Selection by band gap within a set of crystals that contain gallium

To determine which of 8 crystals that contain gallium has a band gap of 0.83 eV (tolerance 0.10 eV), successive optB86b-vdW calculations were performed in VASP 6.6.1, one candidate at a time. The structures were not relaxed in this step but had already been optimised with r2SCAN.

Below, the candidates are listed together with their previously known mean atomic mass.

| candidate | structure | mean atomic mass (u) |
|---|---|---|
| GaIn3Te3Se | Immm | 109.49 |
| ZnAlGaS4 | I-4 | 41.48 |
| Ga3As2P | Cmc2_1 | 65.00 |
| Ga2SiGeO7 | Cm | 32.01 |
| Ga3In3Sb2As2P2 | Pmm2 | 84.08 |
| Lu2AlGaB8 | Amm2 | 44.43 |
| Ga3Sb2As | P3m1 | 87.94 |
| Sc3Al3Ga2B4N12 | P3 | 23.61 |

The selection relied on a trend seen in earlier results for crystals that contain gallium, in which a higher mean atomic mass usually accompanies a smaller band gap. For the first candidate, Ga3In3Sb2As2P2, the calculation gave 0.00 eV. With the result below the target, the search moved to Ga3As2P, whose mean atomic mass is lower at 65.00 u, and obtained 0.85 eV. This crystal thus satisfies the target of 0.83 eV and concludes the search.